Which of 11 crystals that contain strontium reaches an effective hole mass of 0.94 mₑ, within 0.06 mₑ? We compute candidates one by one using LDA in VASP.

For each candidate, the minimum direct gap is already known from earlier calculations. The table collects these values.

```
candidate,structure,minimum direct gap (eV)
SrAu2Se4,I4_1/a,0.477
SrLa2HfO6,P2_1/c,4.514
SrAu2S4,I4_1/a,0.958
SrSe,rock salt,2.481
SrCaTi4Sn2O12,I4/mmm,1.396
Sr2HfTiO6,I4/m,2.786
BaSrZr2O6,Amm2,3.458
BaSrZr2O6,Fm-3m,3.198
Sr2Bi2Se5,P-3m1,0.497
SrCaPb2O6,Imm2,0.693
SrMg2N2,P-3m1,2.034
```

For crystals that contain strontium, earlier results link a larger minimum direct gap to a larger effective hole mass in most cases. That guides which candidate comes next. We begin the search at Sr2HfTiO6, which yields 1.92 mₑ. Since the value is too high, we try Sr2Bi2Se5, which has a smaller minimum direct gap (0.497 eV). Result: 0.32 mₑ. The linear estimate from the last two results points to a minimum direct gap near 1.384 eV. The closest remaining candidate is SrCaTi4Sn2O12, at 1.396 eV. Result: 0.88 mₑ. This crystal fits 0.94 mₑ, so the search closes after three runs.